The problem is to find the shear strain between [100] and [001] at which the mean nearest-neighbour distance of FeGe2 (I4/mcm) reaches 2.4782 Å, within 0.0010 Å. Calculations with PBEsol in GPAW 26.7.0 are used to answer it. Calculations are available only at the following settings: 0, +1.5, +3 and +4.5 %.

Starting at 0 %, we obtain 2.4915 Å.

The first run was made at the extreme setting, and the value obtained is too high. Only settings on one side remain, so +3 % is taken next. It gives 2.4787 Å. This agrees with the target within the tolerance, and the search concludes.